Finding the biaxial strain in the (001) plane that gives Zr2CrMo5N8 (P2/m) the wanted mean nearest-neighbour distance

The question is at which biaxial strain in the (001) plane the mean nearest-neighbour distance of Zr2CrMo5N8 (P2/m) comes to 2.1405 Å, within 0.0010 Å. It is settled by PBEsol calculations run in VASP. The settings open to us are limited to 0, +1.2, +2.4 and +3.6 %.

The first run, at 0 %, gives 2.1313 Å.

Current result too low, and stretching a crystal usually moves its atoms apart, so the search moves to +1.2 %. Result: 2.1408 Å.

Target reached within the tolerance after two runs, so no further runs are needed.